## Finding the strain along [0001] under uniaxial stress that gives CdTe (wurtzite) a chosen volume per atom

The question here is at which strain along [0001] under uniaxial stress the volume per atom of CdTe (wurtzite) reaches 34.07 Å³, to within 0.01 Å³. We answer it with sX-LDA calculations in VASP. Any answer must be taken from the settings that can actually be run, which are -1, -0.5, 0, +0.5 and +1 %.

The search begins with a run at -1 %, giving 33.81 Å³. So far the result is too low, and we know that stretching a crystal usually gives it more volume. That points to -0.5 % as the next setting. It gives 33.87 Å³. From a straight line through the last two runs, the target should lie near +1.17 %. A run at +1 %, the nearest setting on offer, gives 34.07 Å³. That is close enough to the target of 34.07 Å³, and the search stops after three runs.